## Which of the crystals of three elements had the Young's modulus we wanted

The question was which of 10 crystals of three elements had a Young's modulus of 55.9 GPa, within 2.0 GPa. We calculated the Young's modulus one candidate at a time, with MACE-MPA-0+D3(BJ) in MACE. From earlier calculations we already had the mean nearest-neighbour distance of each candidate, listed below.

| candidate | structure | mean nearest-neighbour distance (Å) |
|---|---|---|
| ZrZnO3 | C2/m | 2.006 |
| MnReS4 | P-1 | 2.286 |
| Sn4TeS7 | P3m1 | 2.603 |
| Al5InP6 | P3m1 | 2.374 |
| BiSb3Te6 | Pm | 3.036 |
| LaYS3 | P3m1 | 2.776 |
| Sb2Te2Se | R3m | 2.951 |
| Sn3Se2S4 | Cm | 2.606 |
| Bi2Sb4Te9 | Cm | 3.046 |
| TiNiCl6 | R3 | 2.355 |

Earlier work on crystals of three elements had shown that a larger mean nearest-neighbour distance mostly meant a lower Young's modulus, so we chose accordingly.

First up was ZrZnO3. Its Young's modulus was 152.8 GPa. To bring the value down, the next pick had a larger mean nearest-neighbour distance. It was Sb2Te2Se, whose mean nearest-neighbour distance was 2.951 Å, and the result was 46.9 GPa. Joining the last two results with a straight line, we put the target at a mean nearest-neighbour distance of roughly 2.871 Å. We took LaYS3, the closest one left at 2.776 Å, and got 48.5 GPa. Since the result was below the target, we moved to a smaller mean nearest-neighbour distance and took Sn3Se2S4 (2.606 Å), which gave 56.4 GPa. That matched 55.9 GPa, which made this the crystal we had been after.